At which biaxial strain in the (001) plane does the volume per atom of Pb2ClOF (Cmme) come to 23.108 Å³, within 0.040 Å³? We determine this with MACE-MPA-0 in MACE. The available settings are 0, +0.8, +1.6 and +2.4 %, and no others.

The search begins at 0 %, where the result is 22.321 Å³. The current result is too low. It is known that stretching a crystal usually gives it more volume. The search accordingly steps to +1.6 %, where the value becomes 22.835 Å³.

A straight line through the last two runs reaches the target at about +2.45 %. The nearest available setting is +2.4 %, and it gives 23.097 Å³. With this value inside the tolerance, no further run is needed.